At what pressure does the minimum direct gap of La2ScAlO6 (P4/mmm) reach 3.520 eV, within 0.008 eV? Calculations with mBJ in VASP answer this question. The calculations start from structures relaxed with another method, r2SCAN. Calculations can be run only at the settings 0, 2, 4 and 8 GPa.

The search starts at 0 GPa, where the value is 3.429 eV.

With the first run at the edge of the range and its value too low, one side of the range is closed. The next run is at 2 GPa. Its value is 3.473 eV.

A straight line through the last two runs reaches the target at about 4.1 GPa. The nearest available setting is 4 GPa, and it gives 3.518 eV.

With this result the target is met within the tolerance. In total the search took three runs.